Which of 14 crystals that contain silicon has a density of 3.074 g/cm³, within 0.200 g/cm³? I calculate the density with PBE in VASP, one candidate at a time.

The following list shows the mean atomic mass of all candidates, which is available before the search begins.

| candidate | structure | mean atomic mass (u) |
|---|---|---|
| Si6Ge | Im-3m | 34.45 |
| SiBi2Te5 | P-3m1 | 135.51 |
| SiO2 | I-42m | 20.03 |
| ZrTiSi4 | F222 | 41.91 |
| Ta2SiI2O | P4mm | 109.96 |
| Hf3WSi2 | I4/mmm | 129.25 |
| Si3Ge | P6_3/mmc | 39.22 |
| Si4N | Pm-3m | 25.27 |
| Ta2Si2Ge | P-3m1 | 98.14 |
| AlSi11N15 | Pm | 20.22 |
| HfSi2N2 | Fmmm | 52.53 |
| Si5Se | P4/mmm | 36.57 |
| Si2GeP3 | P4/mmm | 36.95 |
| MgSiN | P-6m2 | 22.13 |

Within crystals that contain silicon, the earlier data show that a higher mean atomic mass usually means a higher density. This guides which crystal I look at next.

1. First I calculate Si5Se, which gives 3.819 g/cm³.
2. That is too high, so I turn to a crystal with a lower mean atomic mass: Si4N, whose mean atomic mass is 25.27 u. It gives 3.184 g/cm³.

This is the crystal I was looking for, so the search ends here.